At which thickness of a film with (010) faces does the electron affinity of Cd4Te3Se (Cm) come to 3.87 eV, within 0.03 eV? This is answered with calculations in Quantum ESPRESSO 7.5, using PBE. Calculations are available only at 4.6, 6.9, 9.2 and 11.5 Å.

A first calculation at 4.6 Å yields 3.49 eV. The first run was made at a setting at one end of the range, and its value was too low, so only settings on one side remain. The next run therefore uses 9.2 Å, which gives 4.01 eV. Between 4.6 Å and 9.2 Å the value crosses the target. The next setting, 6.9 Å, lies in that range. It yields 3.86 eV. That meets the target of 3.87 eV. No further runs are needed.